# Pressure and the lattice parameter a of AlIn3B2N6 (Cm)

This section determines the pressure at which the lattice parameter a of AlIn3B2N6 (Cm) reaches 11.95 Å, within 0.01 Å. The question is answered by calculations with PBEsol in VASP. Calculations can be performed only at the following settings: 0, 2.5, 5 and 10 GPa.

The first run, at 0 GPa, gives 12.02 Å. The result so far is too high. The relation that pressure usually shortens the lattice parameters determines the side on which the search continues, and the calculation at 5 GPa yields 11.95 Å. This agrees with the target within the tolerance, so no further calculation is required.